Electron affinity among sheets that contain sulfur

This entry seeks, among 11 sheets that contain sulfur, one with an electron affinity of 4.58 eV, within 0.08 eV. The electron affinity is calculated for one candidate at a time with r2SCAN+D3(BJ) in VASP 6.6.1. Known values of the mean nearest-neighbour distance from earlier calculations are collected for all candidates here.

```
candidate            form  mean nearest-neighbour distance (Å)
ScAgP2S6     single layer                                2.156
W2TeS3           2 layers                                2.454
WS2              4 layers                                2.406
ZrSn3S8      single layer                                2.563
ZrSn2S6      single layer                                2.561
Sb2S2O           2 layers                                2.280
InS              4 layers                                2.521
BiSbS2I2         2 layers                                2.743
GaIn5Se4S2       2 layers                                2.550
HfSeS            5 layers                                2.577
Ga3In3Se4S2  single layer                                2.472
```

Among sheets that contain sulfur, a larger mean nearest-neighbour distance has mostly gone with a larger electron affinity in earlier results, and the search uses this to choose.

ZrSn3S8 comes first. Its electron affinity is 5.82 eV.

Too high a value calls for a smaller mean nearest-neighbour distance. The candidate Sb2S2O, with 2.280 Å, is calculated next and gives 3.59 eV.

The last two points, taken on a straight line, suggest a mean nearest-neighbour distance of about 2.406 Å. The best remaining match is WS2, with 2.406 Å, and its result is 4.01 eV.

Since the result falls short of the target, InS follows, its mean nearest-neighbour distance being larger at 2.521 Å. The result is 4.60 eV.

This crystal matches the target of 4.58 eV and is the one that was looked for. The search ends after four runs.